I wanted to find, among 11 crystals that contain aluminium, one with a Young's modulus of 84.87 GPa give or take 5.00 GPa. Each candidate was calculated in turn with PET-OMAD-S in UPET. The table below lists the volume per atom of every candidate, as known from earlier calculations.

| candidate | structure | volume per atom (Å³) |
|---|---|---|
| Al3GaInSb5 | Cm | 29.998 |
| Al3Cu | I4/mmm | 14.757 |
| Zr3AlN | Cmcm | 17.068 |
| AlCuIr | Imma | 12.853 |
| Al2InAs2P | I-4m2 | 23.624 |
| Al4Ni3Rh | Im-3m | 12.182 |
| Al2Cu | I4/mcm | 14.459 |
| ScAl2InN4 | P3m1 | 12.598 |
| Al3GaIn2N6 | Cm | 12.135 |
| Al2GaSb2P | Cm | 25.647 |
| AlIn3Sb2P2 | Pmm2 | 28.276 |

For crystals that contain aluminium, earlier results show that those with a larger volume per atom mostly have a lower Young's modulus, so I used that to guide the choice. The first candidate is ScAl2InN4, and its Young's modulus comes out as 171.24 GPa. Since the value is too high, the next choice is Al2InAs2P, whose volume per atom is larger at 23.624 Å³. The result is 81.90 GPa. That matches 84.87 GPa, so this is the crystal I was after, found in two runs.